### Finding the pressure that gives AlB3N4 (Pmm2) a set lattice parameter b

This section looks at the lattice parameter b of AlB3N4 (Pmm2). We look for the pressure where it equals 6.473 Å, within 0.040 Å. All runs use LDA in CP2K. Only the following settings are possible for the runs: 0, 1, 2, 3 and 4 GPa.

We begin with a run at 0 GPa. It gives 6.598 Å. It is known that pressure usually shortens the lattice parameters. The current value is too high, so the next setting was 1 GPa. This run gave 6.400 Å. 0 GPa and 1 GPa are neighbouring settings. Their results enclose the target of 6.473 Å. Still, both miss the tolerance. The nearer result is for 1 GPa, at 6.400 Å. A straight line between them meets the target at about 0.6 GPa.